Using VASP 6.6.1 with PBEsol, effective electron mass is calculated candidate by candidate to find which of 10 crystals of three elements reaches 0.445 mₑ within 0.010 mₑ.

The table below lists the minimum direct gap of each candidate, known from earlier calculations.

```
candidate	minimum direct gap (eV)
Zn5Te4Se (R3m)	0.68
Mg4Ga2O7 (P6_3/mmc)	2.72
Na2Li3F5 (I4/mmm)	6.97
CaZn5O6 (P3m1)	0.81
Si7GeC8 (R3m)	2.76
LiAgS (Cmcm)	2.06
TiHgO3 (Imma)	1.32
Ba2IN (R-3m)	0.99
Mg5Se2S3 (Cm)	2.75
Al4As3P (P-43m)	1.23
```

Within crystals of three elements, previous results link a larger minimum direct gap mostly to a larger effective electron mass. The next candidate is chosen with this in mind. We begin with Mg4Ga2O7, obtaining 0.290 mₑ. Since the value is too low, Si7GeC8 is tried next, having a larger minimum direct gap of 2.76 eV. It yields 0.449 mₑ. Since this agrees with the target of 0.445 mₑ, the search ends with this crystal.